We search among 11 point defects in crystals that contain magnesium for one with a defect formation energy of 4.0 eV. A difference of 0.3 eV is allowed. Each candidate is calculated in turn with PBE in GPAW.

The outward shift of the neighbours of every candidate is known from earlier calculations. Here they are.

| candidate | crystal structure | defect | mean outward shift of neighbours (Å) |
|---|---|---|---|
| MgGeP2 | I-42d | Mg vacancy, cell of 31 atoms | −0.12 |
| MgCd3Te4 | P3m1 | Cd-on-Mg antisite, cell of 32 atoms | 0.03 |
| MgCu2 | cubic Laves | Mg vacancy, cell of 23 atoms | −0.02 |
| CaMgC4 | Cm | C vacancy (site 4 of 4), cell of 23 atoms | −0.81 |
| MgZrCu2C2 | P4/mmm | Mg-on-Zr antisite, cell of 24 atoms | 0.06 |
| MgPtO2 | R-3m | Pt vacancy, cell of 27 atoms | 0.05 |
| MgZnF4 | Cmmm | Zn vacancy, −2% biaxial strain in the (001) plane, cell of 23 atoms | 0.12 |
| Mg4SiGeO8 | P3m1 | Mg vacancy (site 2 of 2), cell of 27 atoms | 0.08 |
| Mg2GeSnO6 | R3 | Mg vacancy (site 2 of 2), cell of 39 atoms | 0.15 |
| MgZnO2 | Pmn2_1 | Zn-on-Mg antisite, cell of 32 atoms | 0.02 |
| MgAl2 | I4/mmm | Al vacancy, cell of 26 atoms | −0.03 |

Among point defects in crystals that contain magnesium, a larger outward shift of the neighbours mostly goes with a higher defect formation energy. Earlier results show this. It guides our choice.

The search begins with the Al vacancy in MgAl2, which gives 0.7 eV. The result is too low. A crystal with a larger outward shift of the neighbours should help. We choose the Mg vacancy in Mg2GeSnO6, at 0.15 Å, and get 8.6 eV. A linear estimate through the two most recent results gives an outward shift of the neighbours of about 0.05 Å. Of the candidates still available, the Pt vacancy in MgPtO2 lies nearest at 0.05 Å, and its result is 3.9 eV. So this is the crystal we were looking for.